**Identification of a crystal with a given Fermi velocity among crystals of space group I-4m2**

The target is a Fermi velocity of 3.2 ×10⁵ m/s, with a tolerance of 0.3 ×10⁵ m/s, and the candidates are 10 crystals of space group I-4m2. Their Fermi velocity is calculated individually with PBE in Quantum ESPRESSO.

Earlier calculations provide the volume per atom for all candidates. These values are collected below.

| candidate | volume per atom (Å³) |
|---|---|
| SiPb | 24.609 |
| TiAl2Ir | 14.929 |
| SnPb | 30.952 |
| TiAl2Ag | 16.548 |
| SnBi | 31.656 |
| TiNbAl2 | 16.615 |
| AlSb | 23.564 |
| TaSi | 16.889 |
| GeSn | 23.852 |
| TaAl2Ni | 14.803 |

Earlier results for crystals of space group I-4m2 show that those with a larger volume per atom mostly have a higher Fermi velocity. This guides the choice of the next candidate. The first candidate is AlSb, whose Fermi velocity comes out as 11.3 ×10⁵ m/s. Being above the target, the result points to a crystal with a smaller volume per atom. For TiAl2Ir, with 14.929 Å³, the calculation gives 4.3 ×10⁵ m/s. This is too high, so a crystal with a smaller volume per atom is taken next: TaAl2Ni, with a volume per atom of 14.803 Å³. It gives 3.2 ×10⁵ m/s. This crystal is therefore the one sought, and the search ends.